I used r2SCAN in VASP to find which of 14 films with (010) faces reaches an ionisation energy of 7.3 eV. The tolerance was 0.1 eV, and each run covered one candidate. I looked up the band gap for each candidate in earlier calculations. The table below lists them.

| candidate | crystal structure | film | band gap (eV) |
|---|---|---|---|
| Zn5Te4Se(010) | Cm | 6.4 Å | 2.0 |
| HfTiO4(010) | P2_12_12 | 5.1 Å | 3.4 |
| TiTaAl2C4(010) | C2/m | 6.2 Å | 0.2 |
| Ta2O5(010) | Pmmn | 19.5 Å | 1.5 |
| BaTiAg2S4(010) | I222 | 10.5 Å | 1.0 |
| ScAl5N6(010) | C2/m | 8.8 Å | 1.2 |
| SiGe5(010) | Imm2 | 6.1 Å, H-capped | 1.7 |
| ZrHfO4(010) | Pc | 10.1 Å | 3.9 |
| Al2InBi2As(010) | Cm | 8.9 Å | 1.0 |
| AlGaAsP(010) | Cm | 17.7 Å | 1.3 |
| AlGa2As2P(010) | Cm | 5.9 Å | 0.6 |
| AlGaIn2P4(010) | Cm | 10.1 Å | 1.4 |
| AgSbSe(010) | Pnma | 4.3 Å | 0.5 |
| Ge6TeSe5(010) | Cm | 5.9 Å | 1.1 |

Among films with (010) faces, a larger band gap mostly goes with a higher ionisation energy. That is what earlier results show. It guided my choice here.

I started with Al2InBi2As(010), which gives 4.7 eV.

The result is below the target. I moved to a crystal with a larger band gap, ZrHfO4(010) with 3.9 eV. It comes out at 7.3 eV.

So this is the crystal that meets 7.3 eV.